# Picking a candidate from crystals of space group Pm that contain nitrogen by effective electron mass

Which of these 9 crystals of space group Pm that contain nitrogen has an effective electron mass of 0.118 mₑ, to within 0.010 mₑ? We find out by calculating candidates one after another with PBEsol in SIESTA 5.4.2.

Earlier calculations give the following band gap for each candidate.

| candidate | band gap (eV) |
|---|---|
| Ge2SnN4 | 0.8 |
| ScAlGa2N4 | 2.8 |
| GeSn5N8 | 0.3 |
| ScAl2InN4 | 2.1 |
| BaCdC2S2N2Cl2 | 2.4 |
| Hf3Si2GeN8 | 1.7 |
| Na2Li2ScNbN4 | 0.9 |
| MgGa2SnN4 | 0.8 |
| GaAl3N4 | 3.6 |

Among crystals of space group Pm that contain nitrogen, those with a larger band gap mostly have a larger effective electron mass as well, judging by earlier results. That shapes which candidate we try.

We start with GaAl3N4. Its effective electron mass is 0.292 mₑ. Too high. Next is BaCdC2S2N2Cl2, whose band gap is smaller at 2.4 eV, and it gives 0.672 mₑ. Against the rule of thumb, BaCdC2S2N2Cl2 ends up further from the target. Band gap is only part of the picture, so the search goes on. Since the value is too high, we try GeSn5N8, which has a smaller band gap of 0.3 eV. Result: 0.124 mₑ. That matches the target of 0.118 mₑ, and the search ends with this crystal.